At what biaxial strain in the (11-20) plane does the density of TaCo6W (P-6m2) reach 12.81 g/cm³, within 0.02 g/cm³? Calculations with PET-OMat-S in UPET are used to answer this. Calculations are available only at -0.75, 0, +0.75 and +1.5 %.

At 0 %, the first run yields 12.69 g/cm³. The value so far is too low. Since stretching a crystal usually lowers its density, the next setting is -0.75 %, which gives 12.81 g/cm³. With this result inside the tolerance, the search is complete after two runs.